Search among 13 crystals that contain barium for one with a minimum direct gap of 2.83 eV, with a tolerance of 0.09 eV. The minimum direct gap of each candidate is calculated in turn, with MS2 in GPAW 26.7.0. Relaxation of the structures was done separately, with PBE, ahead of these runs. For guidance, the table gives the known mean atomic mass of every candidate.

```
candidate,structure,mean atomic mass (u)
BaCu2PI,I4mm,84.46
BaCaTi2O6,Imm2,36.91
Ba2TiSnO6,Fm-3m,53.72
BaSrTeO,P4/mmm,92.14
BaSrSeO,P4/mmm,79.98
BaCu2PBr,I4mm,75.06
BaTiO3,cubic perovskite,46.64
Ba2TiSnO6,Amm2,53.72
Ba2HfTiO6,Fm-3m,59.70
BaCd2P2,P-3m1,84.82
Ba2CaWO6,I4/m,59.46
Ba2CaTeO6,I4/m,53.83
Ba2TiPbO6,P4/mmm,62.57
```

Guiding the choice: in earlier results for crystals that contain barium, those with a higher mean atomic mass mostly had a smaller minimum direct gap.

BaCu2PBr is calculated first and gives 0.81 eV. Below target, so the next pick is BaCaTi2O6, whose mean atomic mass, 36.91 u, is lower. Result: 2.85 eV. Close enough to 2.83 eV. This crystal is the one, found after two runs.